The aim here is to find the pressure that gives Fe3Si (Fm-3m) a net spin moment per atom of 1.080 μB, within 0.009 μB. All runs use PBEsol, in GPAW. The calculations cover only the settings 0, 5, 10 and 20 GPa.

At 20 GPa, the first run gives 1.022 μB.

The opening run used the extreme setting at one end. Its result was too low. So the search moves inward to 10 GPa. This gives 1.084 μB.

That is within the tolerance, so no further run is needed.

By interpolation between the runs, 1.080 μB itself would lie at about 10.65 GPa.